We searched for the pressure that brought the lattice parameter b of AlGa2InSb2As2 (Cm) to 4.20 Å, to within 0.01 Å, using PET-MAD-S 1.6 calculations in UPET 0.3.1. Only a fixed set of settings was available for the simulations: 0, 0.5, 1 and 2 GPa.

A first calculation at 0 GPa yielded 4.25 Å. The value so far was too high. Since pressure usually shortens the lattice parameters, the next run used 1 GPa, which gave 4.23 Å. The last two runs, joined by a straight line, pointed to roughly 2.50 GPa. At 2 GPa, the closest setting on offer, the result was 4.20 Å. With that, the target of 4.20 Å was met, and the search stopped.